To find which of 16 crystals that contain gallium comes within 0.100 eV of a minimum direct gap of 2.421 eV, I ran r2SCAN in the unnamed code for one candidate at a time.

The volume per atom for each candidate, from earlier calculations:

```
candidate            volume per atom (Å³)
Ga3CuP2Se2 (P-4m2)                   21.0
AlGa7N8 (Cm)                         11.3
Sc3Ga5N8 (P3m1)                      12.5
MgGa2O4 (Imma)                       10.1
NaLiGa2Se4 (C222_1)                  25.9
Ga3AlN4 (Pm)                         11.1
AlGa3In2As6 (Cm)                     24.6
YAlGa4N6 (Cm)                        12.1
Ga3AsP2 (Imm2)                       21.0
Al2Ga3As5 (Imm2)                     22.8
Ga4In3P7 (R3m)                       22.6
Ga2In3P5 (Imm2)                      23.4
Al2Ga2SnO8 (C2/m)                    11.1
TaGaCd2As4 (Pmm2)                    26.0
YAlGa2O6 (Cm)                        11.5
GaCd2AgSe4 (I-42m)                   26.8
```

Earlier results for crystals that contain gallium show that those with a larger volume per atom mostly have a smaller minimum direct gap. I used this to choose the candidates.

The search begins with TaGaCd2As4, whose minimum direct gap is 0.457 eV.

Since the value is too low, the next choice is YAlGa4N6, whose volume per atom is smaller at 12.1 Å³. The result is 2.716 eV.

The last two results give a linear estimate of about 13.9 Å³ for the volume per atom. Among the remaining candidates, Sc3Ga5N8 is nearest at 12.5 Å³. It gives 2.482 eV.

That meets the target of 2.421 eV, and the search stops after three runs.